# Looking for the right minimum direct gap among crystals of two elements

Which of 9 crystals of two elements has a minimum direct gap of 1.1 eV, within 0.2 eV? We calculate the minimum direct gap with mBJ in VASP, one candidate at a time. The atomic positions and cell shapes were relaxed with LDA first. We already know the mean atomic mass of all candidates. They are listed below.

| candidate | mean atomic mass (u) |
|---|---|
| AlN (wurtzite) | 20 |
| Ga2Te3 (Cc) | 104 |
| Si7Ge (R3m) | 34 |
| In2Te3 (Cc) | 122 |
| Al2Te3 (Cc) | 87 |
| CO2 (Fd-3m) | 15 |
| Sn3N4 (P31c) | 59 |
| TiO2 (I4_1/amd) | 27 |
| CdSe (zinc blende) | 96 |

We pick candidates with one trend in mind. In earlier results for crystals of two elements, a higher mean atomic mass mostly came with a smaller minimum direct gap.

Our first run is for CdSe, which gives 2.0 eV. Too high. Next is In2Te3, whose mean atomic mass is higher, at 122 u. Its result is 1.0 eV. That is close enough to the target of 1.1 eV, so the search ends with this crystal after two runs.